Runs with PBEsol in VASP 6.6.1 determine at which pressure the lattice parameter a of GaInSbAs (Cm) equals 14.322 Å, within 0.008 Å. The search is limited to the settings 0, 0.5, 1, 1.5 and 2 GPa.

At 2 GPa, the first calculation yields 14.163 Å.
The current result is too low, and pressure usually shortens the lattice parameters. The next run therefore uses 1.5 GPa and yields 14.200 Å.
A linear estimate from the last two runs puts the target near -0.15 GPa. We run at 0 GPa, the closest available setting, and obtain 14.319 Å.
The target of 14.322 Å is met within the tolerance, so no further run is needed.